Tuning the density of LiAlO2 (R-3m) by pressure

We search for the pressure that brings the density of LiAlO2 (R-3m) to 3.441 g/cm³. The tolerance is 0.005 g/cm³. All runs use PBE+D4 in VASP. Calculations can be done for 0, 1.5, 3 and 4.5 GPa and for no other setting.

First run: at 0 GPa, the value is 3.403 g/cm³. So far the result is too low. Since pressure raises the density, the next run uses 1.5 GPa. The result is 3.438 g/cm³. The tolerance is met, so the search ends. It took two runs in total.